## Biaxial strain in the (110) plane needed for a chosen mean nearest-neighbour distance in NiO (rock salt)

The mean nearest-neighbour distance of NiO (rock salt) should come to 2.1023 Å, give or take 0.0030 Å. We vary the biaxial strain in the (110) plane and compute the mean nearest-neighbour distance with MACE-MPA-0 in MACE. The search is limited to -3, -2, -1 and 0 %. Runs at other settings are not possible.

We start at -2 %. The result is 2.0821 Å. The value so far is too low. Since stretching a crystal usually moves its atoms apart, the next setting is 0 %. It gives 2.1246 Å. A straight line through the last two points gives about -1.0 %. The nearest available setting is -1 %. It yields 2.1033 Å. This lies within the tolerance of the target. The search took three runs.